## Screening of crystals of two elements for band gap

Calculations with r2SCAN+rVV10 in the unnamed plane-wave code, made for one candidate at a time, are used to identify which of 10 crystals of two elements has a band gap of 6.32 eV, within 0.20 eV. The table below gives the mean atomic mass of each candidate, which is available in advance.

| candidate | structure | mean atomic mass (u) |
|---|---|---|
| LaN | P6_3mc | 76 |
| SrO | NiAs type | 52 |
| SiO2 | Cmc2_1 | 20 |
| TeO2 | P2_12_12_1 | 53 |
| SrO | zinc blende | 52 |
| CrCl3 | R-3 | 40 |
| SiF4 | I-43m | 21 |
| V2O5 | C2/c | 26 |
| In2Se3 | P-3m1 | 93 |
| CsCl | rock salt | 84 |

Guided by earlier results for crystals of two elements, in which a higher mean atomic mass mostly came with a smaller band gap, the search picks its candidates accordingly.

First in line is SrO (zinc blende). Its calculated band gap is 2.81 eV.

Because the last result is too low, SiO2 is chosen next for its lower mean atomic mass, 20 u. It yields 6.44 eV.

In total two runs were needed to find the crystal that was looked for.